An elastic constant C11 of 175 GPa is wanted, within 2 GPa. The candidates are 16 crystals that contain selenium. Each is calculated in turn, with PET-OMAD-S in UPET.

Values of volume per atom from earlier calculations are available for all candidates. They are shown here.

| candidate | structure | volume per atom (Å³) |
|---|---|---|
| Ni3Pb2Se2 | R-3m | 18.223 |
| InAgSe2 | R-3m | 21.664 |
| Zn6Te4SeS | P-4m2 | 25.467 |
| Zn6Te2SeS3 | P31m | 22.531 |
| Mg2Zn2Te3Se | R3m | 28.796 |
| Mg5Se2S3 | I-4m2 | 23.925 |
| Be5CdSe6 | P3m1 | 18.533 |
| ZnSn2Se3 | P-3m1 | 23.364 |
| MgPb2SeS2 | P-3m1 | 23.657 |
| NiSe2 | Pa-3 | 16.508 |
| HgCdSe2 | R3m | 28.464 |
| Zn2CdHgSe2S2 | P3m1 | 23.642 |
| PtPbTeSe | R3m | 24.228 |
| Zn2SeS | P3m1 | 20.763 |
| MgGeTeSe | P4/mmm | 23.295 |
| Mg3ZnSe4 | P3m1 | 25.178 |

Earlier results for crystals that contain selenium show that those with a larger volume per atom mostly have a lower elastic constant C11. This is used to guide the choice.

The first candidate is MgPb2SeS2. Its elastic constant C11 comes out as 86 GPa.

The value is too low. The next candidate, NiSe2, has a smaller volume per atom (16.508 Å³). For it, 176 GPa is obtained.

This is the crystal that was looked for, and the search ends.